Screening crystals of space group P3m1 that contain nitrogen for a target phonon-limited resistivity at 300 K

Among 12 crystals of space group P3m1 that contain nitrogen, the aim is a phonon-limited resistivity at 300 K of 29.84 μΩ cm within 1.00 μΩ cm. Candidates are calculated one after another with PBEsol in the unnamed code.

Listed below is the Drude plasma energy for each candidate, as found in earlier calculations.

| candidate | Drude plasma energy (eV) |
|---|---|
| ZrHfTiN3 | 7.0 |
| HfMoCN | 3.5 |
| Ti2NbCN2 | 6.3 |
| Hf2NbC2N | 4.8 |
| ZrNbCN | 3.6 |
| Zr2TaC2N | 5.4 |
| NbVN2 | 3.2 |
| TaWMoN3 | 5.6 |
| NbW2CN2 | 4.3 |
| Zr2NbCN2 | 6.5 |
| Hf2TiCN2 | 6.2 |
| Hf2TaC2N | 5.5 |

In earlier results for crystals of space group P3m1 that contain nitrogen, those with a higher Drude plasma energy were mostly the ones with a lower phonon-limited resistivity at 300 K. This is used to pick the next candidate. For Ti2NbCN2, the first candidate, the result is 23.54 μΩ cm. Since the result is too low, the next candidate has a lower Drude plasma energy. Hf2TaC2N, with 5.5 eV, gives 28.95 μΩ cm. The target of 29.84 μΩ cm is met within the tolerance by this crystal, and no further candidates are needed.